## Finding the pressure that gives Zr3PbO4F6 (Fm-3m) a chosen minimum direct gap

The aim here is to find the pressure at which the minimum direct gap of Zr3PbO4F6 (Fm-3m) reaches 3.890 eV, to within 0.004 eV. This was done with calculations using r2SCAN in the unnamed plane-wave code. The calculations were limited to the settings 0, 4, 8, 12 and 16 GPa. Any answer therefore refers to one of these values rather than to a point in between.

Starting at 0 GPa gives a value of 3.921 eV. The first run used the setting at one end of the available range, and the value it gave was too high. This meant that only the settings on one side of it were left to try, so the next run used 8 GPa, which gave 3.914 eV. Since the last step did not go far enough, the next run was at 16 GPa, further on. The result is 3.833 eV. A linear estimate from the last two runs puts the target at roughly 10.4 GPa, so the next run was at 12 GPa, the closest setting available. It gives 3.888 eV. This is within the tolerance, so the search ended here.

The table below lists all of the runs described above, in the order in which they were carried out.

| pressure (GPa) | minimum direct gap (eV) |
|---|---|
| 0 | 3.921 |
| 8 | 3.914 |
| 16 | 3.833 |
| 12 | 3.888 |